We searched for the biaxial strain in the (001) plane that brought the density of Fe3Pt (Cu3Au type) to 11.68 g/cm³, within 0.01 g/cm³, using MACE-MPA-0 calculations in MACE. Runs were limited to -2.4, -1.2, 0, +1.2 and +2.4 %, and the answer was sought among these settings only.

At 0 %, the first calculation gave 11.50 g/cm³. The result was too low, and it is known that stretching a crystal usually lowers its density. The search therefore moved to -1.2 %, which gave 11.58 g/cm³. From the last two runs, a linear estimate placed the target near -2.7 %. We used the closest available setting, -2.4 %, and obtained 11.68 g/cm³. This was close enough to the target, and we stopped the search at that point.